Target: a mean nearest-neighbour distance of 1.7332 Å for Sc2AlGaB2N6 (Cm), within 0.0004 Å. The setting varied is strain along [100] under uniaxial stress, and each run is carried out with PBE in VASP. No intermediate settings are available, as runs are limited to -2, -1, 0, +1 and +2 %.

At 0 %, the initial run yields 1.7342 Å. Because stretching a crystal usually moves its atoms apart and the current value is too high, the workflow selects -2 % as the next setting. It returns 1.7301 Å. Since -2 % and 0 % bracket the target, -1 % is tried next and gives 1.7321 Å. No setting meets the tolerance. The target of 1.7332 Å lies between the results for the neighbouring settings -1 % and 0 %, but neither is close enough. The nearer is 0 %, at 1.7342 Å. A straight line between the two results reaches the target at about -0.5 %.